We seek the pressure at which the density of Li2ZrMoO6 (R3) reaches 4.670 g/cm³ within 0.010 g/cm³, using calculations with PBE in VASP 6.6.1. Calculations are available only at 0, 2.5, 5 and 7.5 GPa.

Starting at 0 GPa, the result is 4.467 g/cm³.

The current value is too low, and pressure raises the density. Accordingly, 5 GPa is tried next and yields 4.674 g/cm³. This meets the target within tolerance, which ends the search.